The task: find the thickness of a hydrogen-capped film with (100) faces at which Si3Sn (P2/m) has a minimum direct gap of 0.91 eV, within 0.03 eV. We use HSE06@PBE in GPAW for each run. The geometry of each crystal was relaxed earlier, using r2SCAN. Keep the available settings in mind. They are 5.7, 11.4, 17.1 and 22.8 Å, and nothing in between.

We start at 11.4 Å. The result is 1.25 eV. This is above the target. One point alone shows no direction, so we add a run at 17.1 Å. It gives 1.01 eV. Right direction, not far enough. We continue to 22.8 Å and get 0.93 eV. This is close enough to the target of 0.91 eV, and we stop after three runs.

All the runs above are gathered in the next table. The order is the order in which they were run.

```
thickness (Å)  minimum direct gap (eV)
11.4                              1.25
17.1                              1.01
22.8                              0.93
```